Finding the biaxial strain in the (0001) plane that gives Y2C (R-3m) a target density of states near the Fermi level

For Y2C (R-3m) we ask which biaxial strain in the (0001) plane gives a density of states near the Fermi level of 0.89 states/eV per atom within 0.01 states/eV per atom. The answer comes from a series of PBEsol calculations carried out in the unnamed code. We can only run the calculation at the following settings: -3, -2, -1 and 0 %.

The starting run at 0 % comes out at 0.92 states/eV per atom. With the first run at one end of the range giving too high a value, the search can only continue toward the other end. The next step is -2 %, which yields 0.86 states/eV per atom.

Fitting a straight line through the last two results gives about -1.0 %. The next run is at -1 %, as close as we can get, and it gives 0.89 states/eV per atom. With this, we are within the tolerance of the target, and no further runs are needed.